Selecting from films that contain magnesium by work function

The question is which of 15 films that contain magnesium has a work function of 2.9 eV, within 0.1 eV. The work function is calculated for one candidate at a time with PBE in VASP.

Each candidate's mean nearest-neighbour distance, known from earlier calculations, appears in the following table.

| candidate | crystal structure | film | mean nearest-neighbour distance (Å) |
|---|---|---|---|
| MgMn2Ir(100) | Ama2 | 6.7 Å | 2.6701 |
| Li2LuMg(110) | Heusler | 5.0 Å | 3.1264 |
| Na2MgPb(10-10) | P6_3/mmc | 8.9 Å | 3.0635 |
| MgHf(11-20) | WC type | 9.1 Å | 2.9499 |
| Mg3Ru2(001) | P4_132 | 5.2 Å | 2.6221 |
| Mg2Sb3(11-20) | P-3m1 | 7.2 Å | 2.8781 |
| MgNiBi(110) | half-Heusler | 8.9 Å | 2.6253 |
| MgCu2O3(010) | Pmmn | 4.8 Å | 2.0332 |
| MgAg2(110) | C2/m | 5.9 Å | 2.8014 |
| SrMg(110) | CsCl type | 8.9 Å | 3.5593 |
| Mg5Cd(010) | C2/m | 9.5 Å | 3.0753 |
| MgFeB4(11-20) | P6/mmm | 6.0 Å | 1.9043 |
| MgRuN2(11-20) | R3m | 4.9 Å | 1.8968 |
| MgAl4(10-11) | R-3m | 5.0 Å | 2.6700 |
| MgPd(110) | CsCl type | 4.5 Å | 2.7082 |

Earlier results for films that contain magnesium show that those with a larger mean nearest-neighbour distance mostly have a smaller work function, and this guides the choice. Starting with MgNiBi(110), the calculation gives 4.1 eV. Too high. Next comes SrMg(110), whose mean nearest-neighbour distance is larger, at 3.5593 Å, and its result is 2.8 eV. Thus the crystal being looked for is found after two runs.